Among 11 crystals that contain calcium, we search for one with an effective electron mass of 0.077 mₑ within 0.010 mₑ. Candidates are computed one by one using rSCAN in VASP 6.6.1. The structures used here come from relaxations with r2SCAN. Earlier calculations give the band gap of each candidate, as listed below.

| candidate | structure | band gap (eV) |
|---|---|---|
| BaCaZr2O6 | Fm-3m | 3.78 |
| CaCdHg6S8 | P-42m | 0.54 |
| CaZn3F8 | Pm-3m | 4.56 |
| SrCaTi2O6 | Fm-3m | 2.28 |
| BaCaHf2O6 | Fm-3m | 4.20 |
| CaPb3F8 | Pm-3m | 4.81 |
| Ca3ZnF8 | Pm-3m | 5.82 |
| Ca8BiSb3O2 | Amm2 | 1.20 |
| Ca4Bi2O | I4/mmm | 1.11 |
| Ca8Bi3SbO2 | Amm2 | 1.15 |
| Ca4Sb2O | I4/mmm | 1.23 |

Earlier results for crystals that contain calcium indicate that those with a larger band gap mostly have a larger effective electron mass, which is used to guide the search. Starting with Ca4Bi2O yields 0.227 mₑ. A smaller band gap is needed, and CaCdHg6S8 (0.54 eV) is calculated next, returning 0.079 mₑ. Since this agrees with the target of 0.077 mₑ, the search ends with this crystal.